Calculations with PBEsol in VASP serve to locate the pressure at which Ti2CO2 (I-4m2) reaches a change in volume per atom of −13.0 %, within 0.4 %. Only the settings 3, 6, 9 and 12 GPa were available for the runs.

With the setting at 6 GPa, the first result is −8.8 %. Since the value is above the target and a single run gives no direction, a second run follows at 3 GPa, giving −5.8 %. A straight line through the last two runs reaches the target at about 10.2 GPa. The nearest available setting is 9 GPa, which gives −11.0 %. From a linear estimate through the last two runs, the target lies near 11.3 GPa, so the next run is at 12 GPa, the closest setting available. It gives −12.8 %. With this value inside the tolerance, the search stops after four runs.